**Tuning the Poisson's ratio of CdS (zinc blende) by pressure**

We want the pressure at which CdS (zinc blende) has a Poisson's ratio of 0.4242, with a tolerance of 0.0030. Each run is a PBEsol calculation in VASP. The available settings are 0, 2, 4 and 6 GPa. Values between them cannot be run.

The first setting tried is 0 GPa, which gives 0.3698. The result of the first run, made at the edge of the range of settings, was below the target. This leaves settings on one side only. Of these, 2 GPa is run next, with the result 0.3947. The linear estimate from the last two runs is about 4.4 GPa. At 4 GPa, the nearest available setting, the result is 0.4153. The target is not yet reached, but the direction is correct. The next setting is 6 GPa, which gives 0.4323. No available setting meets the tolerance. The settings 4 GPa and 6 GPa are neighbours, and the target of 0.4242 falls between their results. Of these, 6 GPa comes closest, with 0.4323. Linear interpolation between them places the target at about 5.0 GPa.